This search looked for a surface energy of 0.29 J/m², within 0.04 J/m², among 9 films with (110) faces that contain antimony. The surface energy was computed candidate by candidate with SevenNet-0 in SevenNet 0.13.0. The table below records the mean nearest-neighbour distance of each candidate, taken from earlier calculations.

\begin{tabular}{lrrr}
\hline
candidate & crystal structure & film & mean nearest-neighbour distance (Å) \\
\hline
SrCu2Sb2(110) & P4/nmm & 6.8 Å & 2.73 \\
Sb4Te3Se3(110) & C2/m & 14.0 Å & 2.77 \\
InSb(110) & zinc blende & 4.7 Å & 2.81 \\
MnRhSb(110) & half-Heusler & 4.2 Å & 2.58 \\
AlSb(110) & zinc blende & 15.4 Å & 2.67 \\
ScNi2Sb(110) & Heusler & 8.7 Å & 2.58 \\
NbFeSb(110) & half-Heusler & 4.2 Å & 2.30 \\
CoAuSb4(110) & P2/m & 12.7 Å & 2.53 \\
ScPdSb(110) & half-Heusler & 8.9 Å & 2.69 \\
\hline
\end{tabular}

Earlier data on films with (110) faces that contain antimony linked a larger mean nearest-neighbour distance with a lower surface energy in most cases. This relation, limited to films with (110) faces that contain antimony, directed the search.

1. The first calculation, for MnRhSb(110), returned 1.33 J/m².
2. The result lay above the target. The next candidate, InSb(110), had a larger mean nearest-neighbour distance (2.81 Å) and gave 0.28 J/m².

The match was found here, after two runs.